Among 10 crystals that contain praseodymium, one with a density of 5.13 g/cm³ within 0.10 g/cm³ is sought. Candidates are calculated one after another using PBEsol in VASP.

The candidates and their previously known mean atomic mass are as follows.

| candidate | structure | mean atomic mass (u) |
|---|---|---|
| Pr3BePSe4 | P-43m | 86.5 |
| Li2PrAl2 | P4/nmm | 41.8 |
| PrNi2B2C | I4/mmm | 48.7 |
| PrAl3Cu | I4mm | 57.1 |
| Pr3InO | Pm-3m | 110.7 |
| BaSrPrSbO6 | F-43m | 58.4 |
| PrAl2Ag2 | P4/nmm | 82.1 |
| Ba2PrSbO6 | Fm-3m | 63.3 |
| Pr2Ta2O9 | C2/m | 60.6 |
| Pr2InGe2 | P4/mbm | 108.4 |

The choice of candidates rests on a trend seen in earlier results for crystals that contain praseodymium, where a higher mean atomic mass mostly comes with a higher density.

The initial calculation, for Li2PrAl2, yields 3.39 g/cm³. Since the result is too low, Ba2PrSbO6 is chosen next for its higher mean atomic mass (63.3 u). Its calculation yields 6.73 g/cm³. Joining the two latest results by a straight line gives a mean atomic mass of roughly 53.0 u for the target. Among those left, PrAl3Cu (57.1 u) is nearest, and its result is 5.11 g/cm³. With its result inside the tolerance, this crystal is the one sought, and no further candidates are examined.